I wanted to find the biaxial strain in the (001) plane at which Si5GeN8 (I-4) had a mean nearest-neighbour distance of 1.768 Å, to within 0.001 Å, and ran PBE calculations in VASP to find it. Only the settings -0.8, 0, +0.8 and +1.6 % were available for runs, so I could not check anything in between.

The starting point was 0 %, and the run there gave 1.758 Å. With the result too low, I used the fact that stretching a crystal usually moves its atoms apart to pick the side of the next step. +0.8 % gave 1.763 Å.

A straight line through the last two runs reached the target at about +1.60 %. The nearest available setting was +1.6 %, which gave 1.768 Å. With 1.768 Å at +1.6 %, the target of 1.768 Å was met, after three runs.